# Tuning the density of CuAg2C3S3N3 (Cm) by share of S replaced by Se

The question is at which share of S replaced by Se the density of CuAg2C3S3N3 (Cm) reaches 3.34 g/cm³, within 0.02 g/cm³. It is answered by calculations with PBEsol in VASP. At settings other than 0, 33.3, 66.7 and 100 %, no runs could be done.

A first run is made at 100 %. It gives 3.65 g/cm³. The value from the first run is too high, and that run used the extreme setting. Accordingly, the search continues on the one remaining side with 33.3 %, which gives 3.35 g/cm³. Since this value satisfies the tolerance, the search terminates after two runs.